The question is at which biaxial strain in the (0001) plane the density of MnGeO3 (R3c) reaches 5.58 g/cm³, within 0.01 g/cm³. This can be answered with calculations using MACE-MPA-0 in MACE 0.3.16. Only the following settings can be run: -3.6, -2.4, -1.2 and 0 %.

I started at −2.4 %, which gives 5.64 g/cm³. The value so far is too high. Since stretching a crystal usually lowers its density, the next setting to try is 0 %, which gives 5.51 g/cm³.

A linear estimate based on the last two runs suggests −1.3 %. The closest setting is −1.2 %, and the calculation there gives 5.58 g/cm³. That counts as a match for the target, and the search is finished after three runs.